The task is to find, among 13 crystals with the cubic perovskite structure, a crystal whose mean nearest-neighbour distance is 1.9535 Å within 0.0300 Å. Calculations with SevenNet-l3i5 in SevenNet treat one candidate after another.

Each candidate's mean atomic mass is already available, as listed here.

\begin{tabular}{lr}
\hline
candidate & mean atomic mass (u) \\
\hline
CaTiO3 & 27.2 \\
KMgF3 & 24.1 \\
NaSbO3 & 38.5 \\
LaAgO3 & 59.0 \\
BaSiO3 & 42.7 \\
KCdCl3 & 51.6 \\
CaHfO3 & 53.3 \\
RuBiO3 & 71.6 \\
SrRuS3 & 57.0 \\
CaZrO3 & 35.9 \\
BaSnO3 & 60.8 \\
CsCdBr3 & 97.0 \\
CaCuH3 & 21.3 \\
\hline
\end{tabular}

Among crystals with the cubic perovskite structure, a higher mean atomic mass has mostly gone with a larger mean nearest-neighbour distance in earlier results, and the search uses this.

Starting with KMgF3, we obtain a mean nearest-neighbour distance of 2.1940 Å. This is too high, so a crystal with a lower mean atomic mass is next: CaCuH3, with 21.3 u. It gives 1.9466 Å. That settles the search: this crystal is the one wanted.